Exercise: matching a surface energy within a set of films that contain tin

Problem: which of 12 films that contain tin has a surface energy of 1.09 J/m², within 0.09 J/m²? The surface energy is calculated for one candidate at a time with MACE-MPA-0 in MACE. From earlier calculations we already have the mean nearest-neighbour distance for every candidate:

```
candidate           crystal structure    film  mean nearest-neighbour distance (Å)
Nb8Sn(110)                     I4/mmm  13.9 Å                               2.8456
Mg3SnPb2Se6(010)                 C2/m  18.5 Å                               2.7795
Ge3Sn2Te4Se(11-20)                R3m   8.5 Å                               2.7959
CoSn(10-10)                    P6/mmm  10.7 Å                               2.5489
Cd2SnPb2S5(11-20)                 R3m   8.0 Å                               2.6160
Si3Ge2SnC2(11-20)                P3m1   7.2 Å                               2.0909
TiCo2Sn(110)                  Heusler   4.2 Å                               2.3991
CuSn(10-10)                 NiAs type   7.1 Å                               2.5895
Mg2SiSnN4(100)                    I-4   7.1 Å                               1.8591
InSn2(100)                       P2_1   8.9 Å                               3.1244
SnPbTeSe(100)                  P4/nmm   4.4 Å                               2.9146
Ge2SnO6(001)                     C2/c  10.6 Å                               1.8129
```

Since earlier results for films that contain tin show that a larger mean nearest-neighbour distance mostly comes with a lower surface energy, the mean nearest-neighbour distance serves as a guide.

Starting with Cd2SnPb2S5(11-20), the calculation gives a surface energy of 0.15 J/m². Too low, then. Next is TiCo2Sn(110), whose mean nearest-neighbour distance of 2.3991 Å is smaller, and it yields 1.43 J/m². By a straight line through the two latest results, the target lies near a mean nearest-neighbour distance of 2.4567 Å. Trying CoSn(10-10) (2.5489 Å) gives 1.41 J/m². To bring the value down, CuSn(10-10) is calculated (mean nearest-neighbour distance 2.5895 Å, larger): 0.62 J/m². Here the search ends without a result. By the rule that guided it and the outcome of the four runs, the wanted mean nearest-neighbour distance lies between 2.5489 Å and 2.5895 Å. Since none of the untried candidates falls in that interval, there is nothing left to compute. The closest value obtained was 1.41 J/m², for CoSn(10-10).